Maximum zone-centre phonon frequency without LO shift of HfTiO4 (I-4m2) as a function of pressure

The aim is to find the pressure at which the maximum zone-centre phonon frequency without LO shift of HfTiO4 (I-4m2) equals 720.14 cm⁻¹ to within 5.00 cm⁻¹. Calculations were performed with SevenNet-0 in SevenNet 0.13.0. Within this data set, the setting takes the values 0, 5, 10 and 20 GPa only.

The search starts at 0 GPa, with a result of 621.23 cm⁻¹. An end setting was used first and its value is too low. Only one side is left to search, and 10 GPa comes next, with 675.74 cm⁻¹. A straight line through the last two runs reaches the target at about 18.1 GPa. The nearest available setting is 20 GPa, which gives 720.73 cm⁻¹. This is within the tolerance, and the search ends after three runs.

The runs described above are listed below in the order in which they were performed.

\begin{tabular}{lr}
\hline
pressure (GPa) & max. phonon at Γ, no LO shift (cm⁻¹) \\
\hline
0 & 621.23 \\
10 & 675.74 \\
20 & 720.73 \\
\hline
\end{tabular}